A crystal with a chosen net spin moment per atom among crystals that contain iridium

The question was which of 10 crystals that contain iridium comes to a net spin moment per atom of 0.167 μB, within 0.040 μB. I calculated the net spin moment per atom one candidate at a time with PBE in VASP. The following table gives the density of states near the Fermi level of all the candidates, as found in earlier calculations.

| candidate | DOS within 0.2 eV of the Fermi level (states/eV per atom) |
|---|---|
| Mn2HgIr4Ge (R-3m) | 0.60 |
| Sr2IrS2O2 (Imm2) | 0.50 |
| AlCoNiIr (F-43m) | 0.77 |
| Co3Ir2 (Immm) | 1.30 |
| Mn3Al3IrSn (P-6m2) | 0.71 |
| K2IrMoO6 (P4/mmm) | 0.40 |
| IrMoTe2Se2 (P2/m) | 0.36 |
| Rb2IrF6 (P-3m1) | 0.81 |
| Al2CoIr (P4/mmm) | 0.29 |
| TaCo5IrMo (Amm2) | 0.81 |

In earlier results for crystals that contain iridium, the ones with a higher density of states near the Fermi level mostly have a larger net spin moment per atom too, so I picked candidates with that in mind.

The first candidate was Mn2HgIr4Ge, with a net spin moment per atom of 1.017 μB. Since the result was above the target, I moved to Al2CoIr, with a lower density of states near the Fermi level of 0.29 states/eV per atom, and got 0.060 μB. A straight line through the last two results puts the target at a density of states near the Fermi level of about 0.32 states/eV per atom. Of the crystals left, IrMoTe2Se2 comes nearest, at 0.36 states/eV per atom, and it gave 0.150 μB. That makes this crystal the one being looked for, and the search stops here.